# Exercise: adjusting the biaxial strain in the (001) plane to set the density of SiGeO4 (P2/c)

We look for the biaxial strain in the (001) plane that brings the density of SiGeO4 (P2/c) to 5.203 g/cm³, with a tolerance of 0.010 g/cm³, using PBE calculations in VASP 6.6.1. Calculations can only be run at the following settings: -1, 0, +1 and +2 %.

Starting at 0 %, we obtain 5.247 g/cm³. The value so far is too high. Since stretching a crystal usually lowers its density, the next setting should be +1 %, which gives 5.173 g/cm³. The target of 5.203 g/cm³ lies between the results for 0 % and +1 %, which are neighbouring settings, but neither result falls within the tolerance. The closer of the two is +1 %, with 5.173 g/cm³. A straight line between the two results would reach the target at about +0.6 %.